### Target net spin moment per atom in crystals that contain titanium

Using LDA in GPAW, the net spin moment per atom is calculated for candidates from 11 crystals that contain titanium in turn until one lies within 0.010 μB of 0.090 μB. The calculations use geometries relaxed earlier with r2SCAN. The table lists the density of states near the Fermi level of each candidate, taken from earlier calculations.

\begin{tabular}{lrr}
\hline
candidate & structure & DOS within 0.2 eV of the Fermi level (states/eV per atom) \\
\hline
HfTiF6 & Fm-3m & 0.703 \\
TiNbO4 & I-4m2 & 0.743 \\
TiAlCu2 & P4/mmm & 0.827 \\
Ti4CrN5 & I4/m & 0.538 \\
Cs2TiPCl & P-6m2 & 0.607 \\
TiTaO4 & I-4m2 & 0.743 \\
TiMn2Ga5 & I4/mmm & 0.433 \\
TiAl3Co3W & R-3m & 0.802 \\
HfTiCl6 & Fm-3m & 0.657 \\
TiAlAg2 & P4/mmm & 0.952 \\
HfTiBr6 & Fm-3m & 0.668 \\
\hline
\end{tabular}

The candidates are crystals that contain titanium. For such crystals that contain titanium, earlier results link a higher density of states near the Fermi level with a smaller net spin moment per atom in most cases. The choice relies on this link.

1. Starting with TiMn2Ga5, the result is 0.611 μB.
2. Above target. Next is TiAlCu2, chosen for its higher density of states near the Fermi level (0.827 states/eV per atom), with the result 0.000 μB.
3. Below target. Next is TiNbO4, chosen for its lower density of states near the Fermi level (0.743 states/eV per atom), with the result 0.088 μB.

This crystal meets the target, which ends the search.